We want the biaxial strain in the (001) plane at which CuO (P4_2/mmc) has a density of 5.90 g/cm³. A deviation of up to 0.01 g/cm³ is acceptable. The calculations use MACE-MPA-0 in MACE 0.3.16. Runs are available only at -2.25, -1.5, -0.75 and 0 %.

We begin at -2.25 %. The result is 6.08 g/cm³. So far the value is too high. We know that stretching a crystal usually lowers its density. The search therefore moves to -0.75 %. The result is 5.96 g/cm³.

Draw a straight line through the last two results. It meets the target near 0.00 %. We run the nearest setting, 0 %, and get 5.90 g/cm³. The target was 5.90 g/cm³. This result lies within the tolerance, so we stop after three runs.